# The density of crystals of space group Fm-3m: a targeted search

Among 11 crystals of space group Fm-3m, a crystal is sought whose density equals 3.5 g/cm³ to within 0.2 g/cm³. Candidates are calculated one after the other with PBEsol in VASP 6.6.1.

The mean atomic mass of each candidate is already known and is listed below.

\begin{tabular}{lr}
\hline
candidate & mean atomic mass (u) \\
\hline
Sr2HfCrO6 & 50.17 \\
K2PdF6 & 33.18 \\
K2AgPdF6 & 40.65 \\
Sr2CuSbO6 & 45.65 \\
EuPt3 & 184.30 \\
Sr2FeBiO6 & 53.61 \\
Na2LiMnF6 & 22.18 \\
K3ScCl6 & 37.50 \\
Cs2CuBiCl6 & 75.10 \\
Li3Ge & 23.36 \\
La2TiFeS6 & 57.39 \\
\hline
\end{tabular}

In earlier results for crystals of space group Fm-3m, the mean atomic mass and the density mostly rise together: a higher mean atomic mass goes with a higher density. This is used to select candidates.

The first candidate is La2TiFeS6, whose density comes out as 5.1 g/cm³.

The result lies above the target. Moving to a lower mean atomic mass, the next candidate is K2AgPdF6, at 40.65 u, and it gives 4.3 g/cm³.

A straight line through the last two results puts the target at a mean atomic mass of about 23.91 u. Li3Ge comes nearest among those left, at 23.36 u. It gives 2.7 g/cm³.

A straight line through the last two results puts the target at a mean atomic mass of about 32.00 u. Of those left, K2PdF6 comes nearest (33.18 u), and it gives 3.5 g/cm³.

This crystal is the one looked for, and no further candidates need to be examined.